Here 9 crystals of space group P3m1 are checked one at a time for a band gap of 0.734 eV, to within 0.050 eV, using r2SCAN in VASP.

For reference, the table below gives the formation energy of the candidates, taken from earlier calculations.

```
candidate   formation energy (eV/atom)
Cd2PCl                           -0.48
Zn4Hg2SeS5                       -0.67
Sc5In3N8                         -1.30
Si3SnO8                          -2.55
YScGaN3                          -1.39
Hf3Ti3C4                         -0.85
Zn2HgS3                          -0.68
TaNbC                            -0.68
Pt7Si2Ge2                        -0.37
```

We can use a trend seen before in crystals of space group P3m1: a higher formation energy mostly comes with a smaller band gap. It points to the next candidate.

1. The first candidate is Pt7Si2Ge2. Its band gap comes out at 0.000 eV.
2. Since the result is too low, we turn to Zn2HgS3, which has a lower formation energy (-0.68 eV/atom). It gives 0.748 eV.

That fits the target of 0.734 eV. The crystal is found after two runs.